The question is at which pressure the volume per atom of WPCl (P-6m2) reaches 16.262 Å³, within 0.020 Å³. I approached it with LDA calculations in SIESTA 5.4.2. Calculations can only be run at the following settings: 0, 0.5, 1 and 2 GPa.

At 0 GPa, the calculation gives 16.401 Å³. At this point the result is too high. It is known that pressure lowers the volume per atom, so the search moves to 1 GPa. This gives 16.158 Å³.

Linearly, the target would be reached at about 0.57 GPa. The nearest setting available is 0.5 GPa, and it yields 16.267 Å³. This agrees with 16.262 Å³ within the tolerance, so no further runs are needed.